Aim of this series: the strain along [100] under uniaxial stress giving TaAlS4 (Cmmm) a uniaxial stress of -4.3 GPa within 0.5 GPa, found from runs with PBEsol in GPAW. Settings available for the runs: -2, -1, +1 and +2 %. Nothing in between could be run.

The series began at +1 %, with a result of 2.4 GPa.
The value so far was too high. Since more stretching needs more tensile stress, the next run used -1 %, on the side this pointed to, and gave -2.6 GPa.
The last two results, joined by a straight line, put the target near -1.7 %. The next run was at -2 %, the closest available, and gave -5.3 GPa.
No setting met the target of -4.3 GPa. The neighbouring settings -2 % and -1 % bracketed it, but neither result was within the tolerance. The closest was -2 %, with -5.3 GPa. A straight line between the two results reached the target at about -1.6 %.

The table below records every run, in the order in which it was carried out.

| strain (%) | uniaxial stress (GPa) |
|---|---|
| 1 | 2.4 |
| -1 | -2.6 |
| -2 | -5.3 |